Screening crystals of space group Cmmm that contain oxygen for a target band gap

The aim is to find, among 10 crystals of space group Cmmm that contain oxygen, one with a band gap of 2.025 eV, to within 0.100 eV. The band gap is calculated with PBEsol in PySCF 2.15.1, one candidate at a time. The geometries used were relaxed with PBE in advance.

The table gives the known mean atomic mass for every candidate.

| candidate | mean atomic mass (u) |
|---|---|
| GeSn3O8 | 46.40 |
| BaSrHf2O6 | 67.79 |
| ZrHf2SnO8 | 57.91 |
| HfTi3O8 | 37.51 |
| HfSiO4 | 45.10 |
| Ti3GeO8 | 28.69 |
| Ta2O5 | 63.13 |
| ZrHfO4 | 55.62 |
| NbCrO4 | 34.82 |
| HfSnO4 | 60.20 |

The choice is guided by earlier results for crystals of space group Cmmm that contain oxygen: where the mean atomic mass is higher, the band gap is mostly larger too. First comes NbCrO4. Its band gap is 0.000 eV. That is too low. The next candidate has a higher mean atomic mass: HfSnO4 (60.20 u), which gives 1.955 eV. The search ends with this crystal, which meets the target after two runs.